Choice of share of Ga replaced by Al for a required density in Ga3InAs4 (Amm2)

The density of Ga3InAs4 (Amm2) depends on the share of Ga replaced by Al. Target: 4.948 g/cm³, tolerance 0.050 g/cm³. Each run is a PET-OMat-S calculation in UPET. Results can be obtained only for 0, 16.7, 50, 83.3 and 100 %.

At 50 %, the first calculation gives 4.627 g/cm³. Too low. The direction is not yet known. A probe at 0 % gives 5.118 g/cm³.

A linear estimate puts the target near 17 %. The run at 16.7 %, the nearest available, gives 4.956 g/cm³. The result is close enough to 4.948 g/cm³. The search ends here, after three runs.